# Search over biaxial strain in its plane for the target film height of HfTe2 (single layer)

Runs with PET-OMat-S in UPET determine at which biaxial strain in its plane the film height of HfTe2 (single layer) equals 3.42 Å, within 0.01 Å. The search is limited to the settings 0, +1, +2 and +3 %.

The search begins at 0 %, with a result of 3.54 Å. The first run uses a setting at the end of the available range and gives a value that is too high. Only settings on one side remain, so the next run uses +2 %, which gives 3.46 Å. From a linear estimate on the last two points, the target lies at about +3.0 %. The run at the nearest setting, +3 %, gives 3.42 Å. With the result inside the tolerance around the target of 3.42 Å, the search finishes after three runs.